### Dependence of the density of Pb5Te2Se3 (R-3m) on biaxial strain in the (0001) plane

Calculations with r2SCAN in VASP were used to establish at which biaxial strain in the (0001) plane the density of Pb5Te2Se3 (R-3m) comes to 8.171 g/cm³, with a tolerance of 0.010 g/cm³. Of all conceivable settings, runs are possible only at -2.4, -1.6, -0.8 and 0 %.

The first run, at 0 %, gave 8.042 g/cm³. It is known that stretching a crystal usually lowers its density. Because the current value is too low, −1.6 % was chosen next, and it yielded 8.171 g/cm³. The target of 8.171 g/cm³ is thereby met within the tolerance, and the search was stopped.